Al2Ru (I4/mmm): solving for the thickness of a film with (110) faces that yields a given work function

This search looks for the thickness of a film with (110) faces that brings the work function of Al2Ru (I4/mmm) to 4.549 eV within 0.006 eV, using GPAW 26.7.0 with r2SCAN. You can choose from 4.5, 8.9, 13.4 and 17.8 Å. Other settings cannot be run.

Our first setting is 13.4 Å, which gives 4.441 eV. This is too low. To find out which way the value moves, we make a second run at 8.9 Å and get 4.443 eV. We keep going the same way, now to 4.5 Å, since the last step did not reach the target. The result is 4.549 eV. This is within the tolerance of the target, so the search stops here.